Finding the strain along [100] under uniaxial stress that gives Mn3CuAu2Sn2 (Amm2) the wanted density

This memo tracks a search on Mn3CuAu2Sn2 (Amm2). The strain along [100] under uniaxial stress is varied until the density is 10.514 g/cm³ within 0.005 g/cm³. All runs use PET-OMat-S in UPET. We can run at -1, 0, +1 and +2 % and at no other setting.

First run, at 0 %: 10.489 g/cm³. Current result: too low. From physics, stretching a crystal usually lowers its density. So the search moves to -1 %. Result: 10.514 g/cm³. This falls within the tolerance, and the search is done.